One at a time, 13 crystals of space group P3m1 are examined with r2SCAN+SOC in the unnamed code to find a crystal whose Fermi velocity comes to 3.59 ×10⁵ m/s, within 0.10 ×10⁵ m/s. Previous calculations have established the volume per atom of all the candidates, which are summarised in the table below.

```
candidate  volume per atom (Å³)
Si2GeC                    15.21
Ti2AlRu                   15.74
Ti2AlPt                   16.02
TiTaC                     13.39
TiMoC                     12.55
PtTeSe                    23.91
TiNbC                     13.54
AlWN2                     11.06
NiTeSe                    20.82
Ti2AlCu                   15.43
PdTeSe                    22.59
HfWN2                     13.10
Ti2AlAg                   16.78
```

In crystals of space group P3m1, as earlier calculations show, a larger volume per atom mostly coincides with a higher Fermi velocity. The search takes this tendency as its guide.

Calculated first, NiTeSe has a Fermi velocity of 4.98 ×10⁵ m/s.

The result exceeds the target, and the search turns to a smaller volume per atom. The choice is Ti2AlPt, at 16.02 Å³, which yields 2.60 ×10⁵ m/s.

Linear estimation gives a volume per atom of about 18.02 Å³ for the target. Among the candidates left, Ti2AlAg lies nearest at 16.78 Å³, and its result is 2.86 ×10⁵ m/s.

No crystal emerged from this search. According to the results and the rule that steered it, the crystal in question ought to have a volume per atom of between 16.78 Å³ and 20.82 Å³, but none of the candidates still untried lies there. The nearest value, 2.86 ×10⁵ m/s, belonged to Ti2AlAg.